Using PET-OMat-S in UPET 0.3.1, we compute the density of 13 crystals with the Heusler structure one by one until a candidate reaches 9.072 g/cm³ within 0.100 g/cm³. All candidates come with a known mean atomic mass, given in the following table.

| candidate | mean atomic mass (u) |
|---|---|
| TiGa2Ag | 74 |
| Ni2RuGe | 73 |
| Co2NiGe | 62 |
| AgPd2Ge | 98 |
| HfCo2Sn | 104 |
| MgGaNi2 | 53 |
| AlGaCo2 | 54 |
| CuHg2Sn | 146 |
| NbAlRu2 | 81 |
| Mn2CoRh | 68 |
| Mn2MoSi | 58 |
| NbAlFe2 | 58 |
| LiInAg2 | 84 |

We select candidates using earlier results for crystals with the Heusler structure, in which a higher mean atomic mass mostly accompanies a higher density.

Our first calculation, for Ni2RuGe, gives 9.700 g/cm³. The result lies above the target, which points to Co2NiGe with its lower mean atomic mass of 62 u. It yields 9.108 g/cm³. This makes it the crystal sought, and the search stops here.